### Selecting from crystals of three elements by volume per atom

Of 11 crystals of three elements, one was sought with a volume per atom of 18.38 Å³, within 1.00 Å³. The volume per atom was calculated candidate by candidate, using PET-OMat-S in UPET.

The mean atomic mass of each candidate was already known:

| candidate | mean atomic mass (u) |
|---|---|
| Zr3MoSi4 (Pm) | 60.2 |
| Sc4GaN5 (I4/m) | 32.0 |
| NiCu3Ag2 (C2/m) | 77.5 |
| Cs3Sb2I9 (P-3m1) | 127.5 |
| Si2GeC3 (P3m1) | 27.5 |
| NaInSe2 (I-42d) | 73.9 |
| AuSn2Sb2 (C222) | 135.6 |
| Zr3Hf3N8 (R-3m) | 65.8 |
| Ga6P5N (C222) | 48.9 |
| Sr2SbCl (P3m1) | 83.1 |
| Ga3InAs4 (P3m1) | 78.0 |

Previous results for crystals of three elements had shown that the volume per atom was mostly larger where the mean atomic mass was higher. This was used to pick candidates. Run 1 was on NaInSe2. The volume per atom came to 31.75 Å³. Above target, so the search went to Sc4GaN5, whose mean atomic mass of 32.0 u is lower. Result: 11.26 Å³. Fitting a straight line to the last two results pointed to a mean atomic mass of about 46.6 u. Next was Ga6P5N, with 48.9 u, the nearest available. Result: 19.08 Å³. That matched the target of 18.38 Å³ within the tolerance, and the search among crystals stopped here.